The task is to find, among 13 crystals of space group Cmc2_1 that contain nitrogen, one whose mean nearest-neighbour distance equals 1.7252 Å within 0.0200 Å. Each candidate is calculated in turn with the unnamed plane-wave code at the r2SCAN level.

The mean atomic mass of each candidate is already known and is listed below.

```json
[
  {"candidate": "TaZn2N3", "mean atomic mass (u)": 58.96},
  {"candidate": "LiGe2N3", "mean atomic mass (u)": 32.37},
  {"candidate": "Ga3SbN2", "mean atomic mass (u)": 59.82},
  {"candidate": "Ga3PN2", "mean atomic mass (u)": 44.69},
  {"candidate": "WMo2N3", "mean atomic mass (u)": 69.63},
  {"candidate": "Ga3AsN2", "mean atomic mass (u)": 52.02},
  {"candidate": "VZn2N3", "mean atomic mass (u)": 37.29},
  {"candidate": "Al3BN4", "mean atomic mass (u)": 18.47},
  {"candidate": "HC2N3", "mean atomic mass (u)": 11.18},
  {"candidate": "RuMo2N3", "mean atomic mass (u)": 55.83},
  {"candidate": "CrMo2N3", "mean atomic mass (u)": 47.65},
  {"candidate": "In3As2N", "mean atomic mass (u)": 84.72},
  {"candidate": "Al2InN3", "mean atomic mass (u)": 35.13}
]
```

Among crystals of space group Cmc2_1 that contain nitrogen, those with a higher mean atomic mass have mostly been found to have a larger mean nearest-neighbour distance as well. The choice is guided accordingly.

1. The first candidate is VZn2N3, and its mean nearest-neighbour distance comes out as 1.8643 Å.
2. The value exceeds the target. Next, LiGe2N3 is chosen for its lower mean atomic mass (32.37 u), and 1.8623 Å is obtained.
3. Since the result is too high, a lower mean atomic mass is required. The candidate Al3BN4 (18.47 u) gives 1.7307 Å.

This crystal is accordingly taken as the one that was looked for, and no further crystals are examined.